The aim was to find the share of N replaced by C for which the lattice parameter a of ZrN (rock salt) equals 4.563 Å to within 0.001 Å. To this end, PBEsol calculations were run with VASP. Calculations can be performed only at the following settings: 0, 6.25, 12.5 and 25 %.

At 0 %, a value of 4.554 Å was obtained in the first run. A value below the target was obtained in the first run, which used a setting at one end of the range. The search is therefore continued on the one remaining side, with 6.25 %. The result is 4.562 Å. This lies within the tolerance, and the search is ended.